I want the pressure of AlN (zinc blende) to come to −1.0 GPa, within 0.7 GPa, and I search for the volume per atom that achieves this with BLYP calculations in VASP. You can choose among 10.001, 10.209, 10.417, 10.834 and 11.042 Å³, since these are the settings at which runs can be done.

Starting at 10.417 Å³, I obtain 8.3 GPa. The current result is too high. I use the fact that a smaller volume means a higher pressure to choose the side, and run 11.042 Å³. The result is −3.1 GPa. By a straight line through the two most recent points, the target lies at about 10.93 Å³. At 10.834 Å³, the closest setting I can use, I get 0.3 GPa. The search ends without a match. The target of −1.0 GPa lies between the results for 10.834 Å³ and 11.042 Å³, which are neighbours, yet both miss the tolerance. I report 10.834 Å³ as the closest, with 0.3 GPa. Interpolating linearly between the two gives about 10.91 Å³.

The following table gathers the runs described above, listed in the order I ran them.

| volume per atom (Å³) | pressure (GPa) |
|---|---|
| 10.417 | 8.3 |
| 11.042 | −3.1 |
| 10.834 | 0.3 |